## Searching sheets that contain tellurium for a given electron affinity

We are looking among 9 sheets that contain tellurium for one with an electron affinity of 4.301 eV, give or take 0.030 eV. Each candidate is calculated separately with LDA in VASP. We used structures already relaxed with r2SCAN+D3(BJ) and did not relax them again. Earlier calculations give the band gap of each candidate. The table below lists them.

```
candidate          form  band gap (eV)
ThTe3          2 layers           0.59
SiSbTe3        4 layers           0.52
ThTe2I2        2 layers           1.05
Sn3TeSe8   single layer           0.34
BiSbTe3        2 layers           0.46
GeBiTe3        3 layers           0.47
Ga4TeSe3       2 layers           1.13
In2TeSe        2 layers           0.97
Bi4Sb2Te9      2 layers           0.47
```

The choice follows a trend seen for sheets that contain tellurium. Earlier results show that a larger band gap mostly comes with a smaller electron affinity.

For ThTe3, the first candidate, the electron affinity is 5.123 eV.

Too high. We move to a larger band gap and take Ga4TeSe3, with 1.13 eV, which gives 4.248 eV.

The linear estimate from the last two results is a band gap of about 1.10 eV. Of those left, ThTe2I2 is nearest at 1.05 eV: 4.557 eV.

Look at the interval first. The rule and the results put the wanted band gap between 1.05 eV and 1.13 eV. Then look at what is still untried: none of it lands in that interval. That leaves Ga4TeSe3 as the closest result, at 4.248 eV, after three runs.